## Finding the biaxial strain in the (110) plane at which BaTiO3 (cubic perovskite) reaches a set volume per atom

At which biaxial strain in the (110) plane does the volume per atom of BaTiO3 (cubic perovskite) reach 12.302 Å³, within 0.050 Å³? Rigid-ion Morse calculations in LAMMPS answer this. The accessible settings are limited to -3, -1.5, 0, +1.5 and +3 %.

Run one, at 0 %: 12.825 Å³.

The value so far is too high. Since stretching a crystal usually gives it more volume, the next run uses -3 %, which gives 12.300 Å³.

That result meets the target of 12.302 Å³ within the tolerance. The search stops after two runs.